Using CP2K 2026.2 with LDA, a series of runs for Al4GaAs5 (R3m) was made to locate the strain along [0001] under uniaxial stress that gives a volume per atom of 22.47 Å³ to within 0.02 Å³. Runs are restricted to -1.2, 0, +1.2 and +2.4 %.

The search begins at 0 %, where the result is 22.30 Å³.

So far the result is too low, and stretching a crystal usually gives it more volume. The search therefore moves to +1.2 %, where the value is 22.47 Å³. Since this is within the tolerance, no further runs are needed, and the search is complete after two runs.